Adjustment of pressure to a target change in volume per atom in LiO (P6_3/mmc)

We determine the pressure for which the change in volume per atom of LiO (P6_3/mmc) comes to -3.590 %, within 0.200 %, by a sequence of calculations with PBEsol in Quantum ESPRESSO 7.5. At settings other than 1.5, 3, 4.5 and 6 GPa, no runs could be done.

The calculation at 1.5 GPa serves as a starting point and gives -1.856 %. At the outermost setting the first result exceeds the target. The remaining candidates all lie on one side of it, so 3 GPa follows, with the result -3.542 %. This result is close enough to the target of -3.590 %, so the search stops here, after two runs in total.